At which share of Hf replaced by Zr does ScHf4AlN2 (P-6m2) have a lattice parameter a of 3.226 Å? We accept a deviation of 0.001 Å. The calculations use SevenNet-l3i5 in SevenNet. Only the settings 0, 25, 50, 75 and 100 % can be used for the runs.

The first run is at 0 %. It gives 3.222 Å. The first run used the setting at one end of the range, and its value is too low. Only settings on one side are left. The next run uses 50 %. It gives 3.235 Å. We draw a straight line through the last two results. It meets the target at about 15 %. We run at 25 %, the closest setting we have, and get 3.227 Å. We are close enough to 3.226 Å now, so we stop. In total we made three runs.